# On the biaxial strain in the (001) plane required for a given volume per atom of Li2O (antifluorite)

At what biaxial strain in the (001) plane does the volume per atom of Li2O (antifluorite) reach 8.359 Å³, to within 0.030 Å³? This question is addressed here by calculations with PBEsol in Quantum ESPRESSO 7.5. The set of settings at which calculations were possible is limited to 0, +1.2, +2.4 and +3.6 %.

At +3.6 %, the initial run yields 8.526 Å³. At this stage the result is too high. It is known that stretching a crystal usually gives it more volume, and the search therefore moves to +1.2 %. This setting gives 8.165 Å³. A straight line through the last two results reaches the target at about +2.5 %. The nearest available setting is +2.4 %, which gives 8.344 Å³. The target is thus reached within the tolerance, and the search ends here.